This brief seeks the pressure that brings the lattice thermal conductivity at 300 K of Li2S (antifluorite) to 14.9 W/(m K) within 0.7 W/(m K), using PET-OMAD-S in UPET 0.3.1. Calculations are restricted to 0, 1.5, 3 and 6 GPa, with no values in between.

A first run at 0 GPa yields 11.7 W/(m K).
Too low at the first, end-of-range setting. That leaves settings on one side only. The next, 3 GPa, gives 18.5 W/(m K).
The straight line through the two most recent runs meets the target at about 1.4 GPa. At 1.5 GPa, the nearest setting, the result is 15.1 W/(m K).
The result is close enough to the target, and no further runs are needed.

For reference, the runs are tabulated here in the sequence in which they were made.

```
pressure (GPa),lattice thermal conductivity at 300 K (W/(m K))
0,11.7
3,18.5
1.5,15.1
```